**Matching a wanted minimum direct gap within crystals of space group P2_1/c**

To find which of 10 crystals of space group P2_1/c reaches a minimum direct gap of 3.23 eV (within 0.10 eV), I ran r2SCAN in GPAW on one candidate after another. The table below gives the known mean atomic mass of each candidate.

| candidate | mean atomic mass (u) |
|---|---|
| ZrSiO4 | 30.55 |
| PbSe2O5 | 55.64 |
| NaCO2 | 16.75 |
| K2GeBr6 | 70.03 |
| Ca2TaBiO6 | 56.61 |
| BaBiO3 | 78.86 |
| GeTe2O6 | 47.09 |
| SrVN2 | 41.64 |
| Ge2O3 | 38.65 |
| Sn2O3 | 57.08 |

Earlier results for crystals of space group P2_1/c suggest that the minimum direct gap is mostly smaller when the mean atomic mass is higher. That guided my choice.

I started with SrVN2, which gives 0.46 eV. That is too low. The next candidate has a lower mean atomic mass. It is NaCO2, at 16.75 u, and it gives 3.83 eV. This is too high, so a crystal with a higher mean atomic mass is next: ZrSiO4, with 30.55 u. It gives 3.25 eV. That matches 3.23 eV, so this is the crystal I was after, found in three runs.